We look for the share of Sr replaced by Ba at which the lattice parameter b of SrZrO3 (Pnma) reaches 8.302 Å within 0.007 Å, and answer this with PBE calculations in CP2K 2026.2. The available settings are 0, 25, 50 and 75 %, and no others.

A first calculation at 75 % gives 8.442 Å.
A first result above the target at the outermost setting leaves only one direction open. The search therefore turns to 50 % and finds 8.386 Å.
The result approaches the target but does not reach it. A run further on, at 25 %, gives 8.346 Å.
This moves toward the target without reaching it, so the next run lies further on, at 0 %. It gives 8.298 Å.
This lies within the tolerance of the target, so the search ends.